For Ni3Si (Cu3Au type), the density should reach 7.965 g/cm³, give or take 0.020 g/cm³. The setting varied is the biaxial strain in the (110) plane, and each run uses HSE06 in the unnamed plane-wave code. Runs are available only at the following settings: -2, -1, 0, +1 and +2 %.

The first run, at 0 %, gives 8.176 g/cm³. The value so far is too high. Since stretching a crystal usually lowers its density, the next setting to try is +1 %, and it gives 8.072 g/cm³. A linear estimate based on the last two runs suggests +2.0 %. Since +2 % is the nearest setting available, that is where the next run goes. It gives 7.966 g/cm³. The result lies within the tolerance, and the search is finished.